The aim is to find the share of P replaced by As at which the lattice parameter c of AlP (R-3m) equals 6.95 Å to within 0.01 Å. I use PBE calculations carried out with VASP 6.6.1. The settings available to me were 0, 25, 50, 75 and 100 %, and I have no results in between.

I begin at 50 %, where I find 7.09 Å. Since the result is too high and one run does not indicate the direction, I add a run at 100 %, which gives 7.22 Å. The previous step led away from the target. A run on the other side, at 25 %, yields 7.02 Å. Moving on in the same direction to 0 %, since the last step fell short, I find 6.95 Å. The result agrees with 6.95 Å within the tolerance, which concluded the search. In total I made four runs.